**Candidates from films that contain germanium for a given electron affinity**

Question: which of 10 films that contain germanium has an electron affinity of 4.6 eV, within 0.1 eV? The electron affinity is calculated for one candidate at a time, with PBEsol in GPAW 26.7.0. The table below gives the mean nearest-neighbour distance of the candidates as found in earlier calculations.

| candidate | crystal structure | film | mean nearest-neighbour distance (Å) |
|---|---|---|---|
| GeO2(110) | I-42d | 9.0 Å | 1.74 |
| Mg4Be2Ge3(111) | – | 11 Å, Be at the surface | 2.68 |
| Ga2GeS(110) | I-42d | 15.8 Å | 2.42 |
| GeSe(11-20) | R3m | 11.7 Å | 2.58 |
| GeSe2(110) | I-42d | 10.2 Å | 2.32 |
| Ge3TeSeS(11-20) | P3m1 | 5.9 Å | 2.48 |
| SiGe3Br(010) | – | 13 Å, H-capped, Br at the surface | 2.37 |
| GeSnO4(100) | P-42_1m | 9.2 Å | 1.90 |
| GeSnPbC(11-20) | R3m | 4.1 Å | 2.25 |
| GeSnTeSe(110) | P4mm | 5.9 Å | 2.64 |

Among films that contain germanium, a larger mean nearest-neighbour distance mostly goes with a smaller electron affinity, according to earlier results. The choice follows this.

Run 1 is GeSnO4(100). Result: 6.3 eV. The result is above target. Next comes Ga2GeS(110), whose mean nearest-neighbour distance is larger at 2.42 Å, and it gives 4.1 eV. By a straight-line estimate the target lies at a mean nearest-neighbour distance of about 2.30 Å. Next is GeSe2(110) (2.32 Å), the closest left: 4.7 eV. This crystal fits the target, and the search ends after three runs.